We want to find, among 13 crystals that contain cadmium, one whose volume per atom is 16.18 Å³ to within 0.70 Å³. Each candidate is calculated in turn with PBE+U in VASP.

The mean atomic mass is already known for every candidate and is listed below.

| candidate | mean atomic mass (u) |
|---|---|
| Cd4Co6MoO16 (Fmm2) | 42.78 |
| Ba2EuCd3O6 (P6_322) | 71.65 |
| Gd2CdAu2 (P4/mbm) | 164.17 |
| V2CdN2O10 (Fdd2) | 26.82 |
| GdCd2Pt9 (P4/mbm) | 178.15 |
| ZnCdTe2 (P3m1) | 108.25 |
| LaCr3CdO7 (Cmm2) | 43.28 |
| GdCd2Ni4 (I4/mcm) | 88.12 |
| V2Cd4O7 (Cmce) | 51.04 |
| NaCdFeF6 (P321) | 33.91 |
| GdCd2Co9 (R-3m) | 76.04 |
| Eu3Ho5Cd2Rh2 (F-43m) | 142.60 |
| LiVCdO4 (P4_322) | 33.47 |

For crystals that contain cadmium, earlier results suggest that the mean atomic mass and the volume per atom mostly rise together, so those with a higher mean atomic mass tend to have a larger volume per atom. This guides the choice.

1. For Gd2CdAu2, the first candidate, the calculation yields 24.56 Å³.
2. Because the result is too high, we choose ZnCdTe2 next, whose mean atomic mass of 108.25 u is lower. Its value is 32.74 Å³.
3. The value for ZnCdTe2 moved against the expected direction, so the mean atomic mass is not all that counts here. We proceed with the remaining candidates. Because the result is too high, we choose V2CdN2O10 next, whose mean atomic mass of 26.82 u is lower. Its value is 10.18 Å³.
4. The linear estimate from the last two results is a mean atomic mass of about 48.48 u, so we take V2Cd4O7, whose mean atomic mass of 51.04 u is nearest among those left. It gives 13.08 Å³.
5. From a straight line through the previous two points, the target should correspond to a mean atomic mass near 76.93 u. GdCd2Co9, with 76.04 u, is the closest candidate left and comes out at 13.91 Å³.
6. Below target. A candidate with a higher mean atomic mass is taken: GdCd2Ni4, mean atomic mass = 88.12 u, giving 16.63 Å³.

Since the result agrees with the target value, 16.18 Å³, within the tolerance, this is the crystal we wanted.